### Searching tantalum-doped crystals for a chosen substitution energy

The goal is a crystal with a substitution energy of 0.43 eV, within 0.10 eV, from a pool of 15 tantalum-doped crystals. Calculations with PET-MAD-S 1.6, run in UPET 0.3.1, check the candidates one by one. The following table lists the distance to the site's neighbours of the candidates, known from earlier calculations.

```
candidate  crystal structure                                                                defect  mean distance to neighbours (Å)
Ti3VSi4                 Pmmm                                            Ta-doped, cell of 32 atoms                             2.76
Hf2S                P6_3/mmc                                            Ta-doped, cell of 24 atoms                             2.61
Au                       bcc                                            Ta-doped, cell of 32 atoms                             2.81
ZrPt3Si4                  Pm     Ta-doped, −3% biaxial strain in the (001) plane, cell of 32 atoms                             2.73
CaMo2PbO8                I-4                                            Ta-doped, cell of 24 atoms                             1.87
Re3MoO12                Pmmm                                            Ta-doped, cell of 32 atoms                             1.95
Ti6Ga2C               P4/mmm                                            Ta-doped, cell of 36 atoms                             2.86
RuWO5                   Pmma                                            Ta-doped, cell of 28 atoms                             1.96
Zr3VC4                 Pm-3m                                            Ta-doped, cell of 32 atoms                             2.33
HfNbC2                P4/mmm                                            Ta-doped, cell of 32 atoms                             2.23
NbRu3             Cu3Au type                                            Ta-doped, cell of 32 atoms                             2.74
Na2TiCuS4              P-6m2                                            Ta-doped, cell of 32 atoms                             2.34
WMoN2               P6_3/mmc                                            Ta-doped, cell of 32 atoms                             2.26
TiSi                    Cmmm                                            Ta-doped, cell of 32 atoms                             2.77
NbW2CN2                P-6m2  Ta-doped, −2.4% biaxial strain in the (0001) plane, cell of 24 atoms                             2.20
```

Within tantalum-doped crystals, earlier results link a larger distance to the site's neighbours to a higher substitution energy in most cases. That link steers the choice.

The search starts with Ta-doped TiSi, whose substitution energy turns out to be 0.70 eV.

The result is too high. Aiming lower, we pick a candidate with a smaller distance to the site's neighbours, namely Ta-doped ZrPt3Si4 with 2.73 Å, and obtain 0.36 eV.

That matches the target of 0.43 eV within the tolerance, so the search ends with this crystal.